I looked for a crystal with an elastic constant C12 of 114.4 GPa, within 4.0 GPa, among 15 crystals that contain hafnium, working through them one at a time with MACE-MPA-0+D3(BJ) in MACE.

The table below lists the mean nearest-neighbour distance of each candidate, taken from earlier calculations.

| candidate | mean nearest-neighbour distance (Å) |
|---|---|
| HfGe2SnO8 (I-4) | 1.84 |
| HfO2 (fluorite) | 2.19 |
| MgHfO3 (R32) | 2.05 |
| HfSe2 (CdI2 type) | 2.67 |
| Mg4HfSiO8 (F-43m) | 1.88 |
| HfCd2GeO6 (R3) | 1.99 |
| Li2HfTeO6 (R3) | 1.96 |
| Hf2TiSnO8 (I-42m) | 1.98 |
| NaLaHf2O6 (P4/mmm) | 2.20 |
| Sr2HfSnO6 (P4/m) | 2.18 |
| Hf4Ti2SiGeO16 (P-4m2) | 1.81 |
| SrCaHf2O6 (P4/mmm) | 2.22 |
| Sr2HfPbO6 (Fm-3m) | 2.24 |
| HfAl2SnO6 (P4/mmm) | 1.98 |
| La2Hf3Ag2O10 (I4/mmm) | 2.10 |

The choice was guided by earlier results for crystals that contain hafnium, where those with a larger mean nearest-neighbour distance mostly have a lower elastic constant C12.

The search began with HfSe2, at 13.5 GPa. Since the result was below the target, I moved to HfO2, with a smaller mean nearest-neighbour distance of 2.19 Å, and got 88.8 GPa. From a straight line through the last two results I estimated a mean nearest-neighbour distance of about 2.03 Å, and MgHfO3, at 2.05 Å, was the closest one still untried. Its result was 115.5 GPa. That matches 114.4 GPa, so this crystal is the one the search was after.